At which pressure does the minimum optical phonon frequency of BeSO4 (I-4) come to 196.5 cm⁻¹, within 2.0 cm⁻¹? PBEsol calculations in Quantum ESPRESSO were used to find out. No runs could be made outside the settings 0, 1.5, 3 and 4.5 GPa.

The first run, at 0 GPa, gave 170.7 cm⁻¹.

The initial setting was at one end of the range, and the result was too low. All remaining candidates lay on one side of it. The next run used 1.5 GPa and gave 184.7 cm⁻¹.

A linear estimate from the last two results put the target at about 2.8 GPa. The run was made at 3 GPa, the closest setting, and gave 196.8 cm⁻¹.

This was within the tolerance, and the search ended after three runs.